A series of PBEsol calculations with VASP 6.6.1 was used to identify the share of Co replaced by In at which the lattice parameter c of NaCoO2 (R-3m) comes to 16.1365 Å, within 0.0500 Å. Calculations are available only at the following settings: 0, 33.3, 66.7 and 100 %.

At 0 %, the calculation gives 15.3813 Å. The first run used the extreme setting and returned a value that was too low. This left settings on a single side of it, of which 66.7 % was tried next. The result was 16.1269 Å. This agrees with the target of 16.1365 Å within the tolerance, and the search ends after two runs.